# Finding the biaxial strain in the (001) plane that gives TaCo3Ru3W (P4mm) a chosen density of states near the Fermi level

We want the biaxial strain in the (001) plane that brings the density of states near the Fermi level of TaCo3Ru3W (P4mm) to 0.90 states/eV per atom, to within 0.01 states/eV per atom. Calculations with optB88-vdW in CP2K are used to find it. Calculations are available only at the following settings: -1.5, -0.75, 0, +0.75 and +1.5 %.

Our first setting is -1.5 %. The result is 0.82 states/eV per atom. Since the first run already sat at one end of the range and fell short, the search can only continue in one direction. The next run uses -0.75 % and returns 0.85 states/eV per atom. From a straight line through the last two points, the target should lie near +0.50 %. The nearest setting we can use is +0.75 %, and it gives 0.90 states/eV per atom. Since this is close enough to 0.90 states/eV per atom, within the tolerance, no further runs are needed. The search took three runs in total.